r2SCAN+rVV10 calculations with the unnamed code locate the shear strain between [0001] and [11-20] giving BiFeO3 (R3c) a mean nearest-neighbour distance of 1.9998 Å (tolerance 0.0006 Å). Calculations are available only at 0, +1.8, +3.6 and +5.4 %.

The first run, at 0 %, gives 2.0118 Å. The opening run at an extreme setting came out too high, which leaves settings on one side only. At +1.8 %, the value is 2.0081 Å. A straight line through the last two runs reaches the target at about +5.8 %. The nearest available setting, +5.4 %, gives 1.9994 Å. The result lies within tolerance, so the search stops after three runs.